We sought the share of In replaced by Ga at which the lattice parameter a of In8SbAsP6 (Cm) reaches 26.689 Å, within 0.100 Å, using AM05 calculations in SIESTA. Runs can be carried out only at 0, 25, 62.5, 75 and 100 %, with no intermediate settings.

A first calculation at 75 % gives a value of 26.479 Å. This is too low, and since a single run does not show which direction to take, a second run was made at 100 %, giving 25.923 Å. According to a linear estimate from the last two runs, the target is reached at about 66 %. At 62.5 %, the closest available setting, we find 26.727 Å. The run at 62.5 % gives 26.727 Å and thus meets the target, which completes the search after three runs.